This entry records a search for the pressure at which CdHgTeS (R3m) has a lattice parameter c of 21.32 Å, to within 0.01 Å. All runs use PBEsol in GPAW 26.7.0. Only the settings 0, 0.5, 1 and 2 GPa were available for the calculations.

The series began at 0 GPa, with a result of 21.46 Å. The present result is too high, and because pressure usually shortens the lattice parameters, the appropriate side of the range is clear. The next run, at 0.5 GPa, returned 21.39 Å.

A straight line through the last two runs reaches the target at about 1.00 GPa. The nearest available setting, 1 GPa, gave 21.33 Å. The result agrees with the target of 21.32 Å within the tolerance, so no further runs are needed. The search took three runs.